Goal: among 12 crystals of space group P6_3/mcm, one with a volume per atom of 28.0 Å³, within 0.4 Å³. I run PBE in VASP 6.6.1 on the candidates one after the other. Known beforehand for all candidates: the mean atomic mass, as follows.

```
candidate  mean atomic mass (u)
Sm3VSb5                   123.4
Hf5NiSn3                  145.3
Zr2V3Pb4                  129.3
V5Si3B                     38.9
Ti5VSn3                    71.8
Ca6GaN5                    31.7
Ta3SnS6                    85.4
Ti5Si3                     40.4
Tb3MnBi5                  175.2
V5CoSb3                    75.4
V5Hg3B                     96.4
Ti5CoSn3                   72.7
```

For crystals of space group P6_3/mcm, earlier results suggest that when the mean atomic mass is higher, the volume per atom is mostly larger as well. That guides my next pick.

The first candidate is V5Hg3B, and its volume per atom comes out as 15.5 Å³. Below target. Next candidate: Tb3MnBi5, mean atomic mass 175.2 u, which is higher. It gives 27.9 Å³. That matches 28.0 Å³ within tolerance, so I have my crystal.